Out of 8 crystals of space group P-6m2 that contain bromine, one is sought whose density of states near the Fermi level equals 0.5 states/eV per atom within 0.1 states/eV per atom. The density of states near the Fermi level is computed candidate by candidate with PBEsol in Quantum ESPRESSO.

The starting point is the volume per atom of each candidate, taken from earlier calculations. The table lists them.

```
candidate,volume per atom (Å³)
ScV2BrN2,12.6
Ni2AsBr,15.8
Ni2PBr,14.7
Co2PBr,13.7
Ni2BrN,12.1
Fe2AsBr,16.6
Cd2AsBr,24.6
Ni2SbBr,17.1
```

For crystals of space group P-6m2 that contain bromine, the density of states near the Fermi level has mostly decreased as the volume per atom increased in earlier results. The choice of the next candidate follows this pattern.

Ni2PBr is calculated first. The result is 0.9 states/eV per atom. The result is above the target. Moving to a larger volume per atom leads to Cd2AsBr, whose volume per atom is 24.6 Å³. The calculation gives 0.3 states/eV per atom. The result is below the target. Moving to a smaller volume per atom leads to Ni2SbBr, whose volume per atom is 17.1 Å³. The calculation gives 0.5 states/eV per atom. It meets the target of 0.5 states/eV per atom within the tolerance. The search ends after three runs.